**Finding the biaxial strain in its plane that gives WMoS4 (single layer) a chosen effective electron mass**

We want to find the biaxial strain in its plane at which WMoS4 (single layer) has an effective electron mass of 0.42 mₑ, give or take 0.01 mₑ. To find it, we run PBEsol calculations in GPAW. The available settings are limited to -1.5, 0, +0.75 and +1.5 %.

Starting at -1.5 %, the result is 0.64 mₑ. The first run already used a setting at one end of the range, and its result came out too high. That leaves only the settings on one side, so the next run uses 0 %, which gives 0.42 mₑ. That is within the tolerance, so the search ends here.